Which of these 11 films that contain tin has an ionisation energy of 4.543 eV, to within 0.100 eV? We find out by calculating candidates one after another with PBEsol in VASP 6.6.1. The mean nearest-neighbour distance for each candidate is already known from earlier calculations:

| candidate | crystal structure | film | mean nearest-neighbour distance (Å) |
|---|---|---|---|
| Hf3SnO8(001) | Immm | 10.2 Å | 2.006 |
| Ge3Sn2O10(001) | – | 7 Å, Sn at the surface | 1.908 |
| ZrSnS4(110) | Imma | 10.3 Å | 2.449 |
| Al2CdSnSb4(010) | Cm | 11.2 Å | 2.692 |
| Ge2SnPb3Te6(110) | – | 10 Å, Ge at the surface | 3.034 |
| CdSnTeSe(11-20) | R3m | 6.4 Å | 2.723 |
| Sn2PbO3(010) | P2_1/m | 5.9 Å | 2.164 |
| HfSnS4(100) | P2_1 | 18.6 Å | 2.462 |
| SnSiO4(010) | Cmmm | 12.9 Å | 1.849 |
| GeSnO4(001) | P-42_1m | 18.3 Å | 1.933 |
| HfSnO4(100) | Cmmm | 10.2 Å | 2.018 |

Within films that contain tin, the ionisation energy is mostly lower when the mean nearest-neighbour distance is larger, based on earlier results. We lean on that here.

We start with SnSiO4(010). Its ionisation energy is 7.317 eV. That is too high, so we move to a crystal with a larger mean nearest-neighbour distance: CdSnTeSe(11-20), at 2.723 Å. It gives 4.866 eV. Above target, so on to Ge2SnPb3Te6(110), where the mean nearest-neighbour distance is larger (3.034 Å). It gives 4.571 eV. This is the crystal we were looking for, so the search stops after three runs.